**Finding the biaxial strain in the (0001) plane that gives AlBN2 (R3m) a target band gap**

Problem: find the biaxial strain in the (0001) plane for which the band gap of AlBN2 (R3m) is 3.14 eV, within 0.01 eV. Method: calculations with PBE, carried out in VASP 6.6.1. Only the settings -1, -0.5, 0, +0.5 and +1 % are available for the runs, so the answer has to be one of these.

The first run, at 0 %, gives 3.18 eV. The first result exceeds the target. A second point is needed to see the direction, so we calculate at -1 % and get 3.10 eV.

From a straight line through the two latest points, the target should be near -0.50 %. At -0.5 %, the nearest possible setting, we get 3.14 eV. That result is close enough to 3.14 eV, and the search stops after three runs.